## Searching crystals with the cubic perovskite structure for a chosen band gap

Which of 8 crystals with the cubic perovskite structure has a band gap of 10.827 eV, within 0.090 eV? We calculate the band gap for one candidate at a time with G0W0@PBE in VASP. PBE was used for the relaxation that preceded these calculations.

The candidates and their known mean atomic mass are as follows.

```
candidate  mean atomic mass (u)
RbMgF3                    33.35
LiCdF3                    35.27
LaAlO3                    42.78
NaTaO3                    50.39
RbTaO3                    62.88
CsPbF3                    79.42
LiTaO3                    47.18
KTaO3                     53.61
```

For crystals with the cubic perovskite structure, earlier results show that a higher mean atomic mass mostly goes with a smaller band gap. This guides the choice. LiTaO3 is tried first. Its band gap is 3.511 eV. The result falls short of the target, so a lower mean atomic mass is needed. RbMgF3 has 33.35 u and gives 10.859 eV. The target was 10.827 eV, and this crystal meets it. We stop after two runs.